Searching films that contain arsenic for a target ionisation energy

Below, 14 films that contain arsenic are examined one at a time until one has an ionisation energy within 0.040 eV of 4.636 eV. Each ionisation energy is calculated with PBE in VASP 6.6.1.

The table below lists the mean nearest-neighbour distance of each candidate, taken from earlier calculations.

```
candidate           crystal structure                     film  mean nearest-neighbour distance (Å)
In5SbAsP3(11-20)                  R3m                    8.7 Å                                2.610
Al3GaAs3P(010)                     Cm                   10.0 Å                                2.414
Al6SbAs4P(010)                     Cm                    6.1 Å                                2.453
AlInAsP(11-20)                    R3m                    4.1 Å                                2.409
AlIn4As4P(11-20)                  R3m                    8.6 Å                                2.570
In5Sb2As3(100)                   Imm2                    9.0 Å                                2.703
Ga5Sb4As(100)                    Imm2                    4.3 Å                                2.569
Ga2In2AsP3(11-20)                 R3m                    6.1 Å                                2.438
Al2GaAs3(100)                   I-4m2                    6.0 Å                                2.470
Al2Ga3As4P(11-20)                 R3m                    8.1 Å                                2.432
SrZn2As2(11-20)                 P-3m1                    8.5 Å                                2.626
LiMnAsO4(100)                     I-4                   10.0 Å                                1.789
Al10Ga5Sb6As9(100)                  –  10 Å, Sb at the surface                                2.491
Al4As3P(010)                       Cm                   10.0 Å                                2.412
```

In earlier results for films that contain arsenic, the ionisation energy was mostly lower when the mean nearest-neighbour distance was larger. The next candidate is chosen with this in mind.

1. We start with SrZn2As2(11-20). Its ionisation energy is 3.886 eV.
2. The value lies below the target. The next candidate, AlInAsP(11-20), has a smaller mean nearest-neighbour distance of 2.409 Å and yields 5.566 eV.
3. A straight line through the last two results puts the target at a mean nearest-neighbour distance of about 2.529 Å. Of the remaining candidates, Al10Ga5Sb6As9(100) comes nearest (2.491 Å), and it gives 4.638 eV.

The target of 4.636 eV is met by Al10Ga5Sb6As9(100), at 4.638 eV, after three runs.